The task is to find the strain along [001] under uniaxial stress that brings the volume per atom of YScInN3 (Imm2) to 12.776 Å³. A deviation of up to 0.010 Å³ is accepted. We use PBEsol in VASP. The calculations can be done at -1.5, -0.75, 0, +0.75 and +1.5 % only.

The search begins at 0 %, with a result of 12.720 Å³. The value so far is too low. It is known that stretching a crystal usually gives it more volume. The next run therefore used +0.75 % and gave 12.770 Å³. The value falls within the tolerance. The search took two runs in all.